We search 12 crystals of space group P3m1 that contain sulfur for one with a density of 6.53 g/cm³ to within 0.20 g/cm³, running PBE+D3(BJ) calculations in GPAW one candidate at a time.

We already have the mean atomic mass for all candidates, as listed below.

```
candidate     mean atomic mass (u)
HfReSe2S2                     97.8
Al4TeSe2S                     53.2
Hf2Sn3Se5S5                   84.6
TiSn3Se6S2                    78.5
TaMo2SnSe3S5                  74.1
PtSn2Se2S4                    79.9
Ga8Te2Se5S                    77.5
W4Te3S5                      106.5
VSn2Te3SeS2                   90.5
TaReSe2S2                     98.2
Ta2Pt3Se9S                   112.7
In2SeS                        85.2
```

For crystals of space group P3m1 that contain sulfur, earlier results suggest a simple guide: a higher mean atomic mass usually comes with a higher density.

First up is W4Te3S5. Its density is 9.01 g/cm³.

With the result above the target, the next choice is Hf2Sn3Se5S5, which has a lower mean atomic mass of 84.6 u. Its result is 5.93 g/cm³.

A linear estimate from the last two results points to a mean atomic mass near 88.9 u. Among those left, VSn2Te3SeS2 is closest with 90.5 u, and its result is 6.05 g/cm³.

That is too low, so the next candidate should have a higher mean atomic mass: HfReSe2S2, with 97.8 u. It gives 7.88 g/cm³.

After four runs, the search ends without a match. Judging by the results so far and the rule that guided the search, the crystal we want should have a mean atomic mass between 90.5 u and 97.8 u, but none of the untried candidates falls in that range. The closest result came from VSn2Te3SeS2, at 6.05 g/cm³.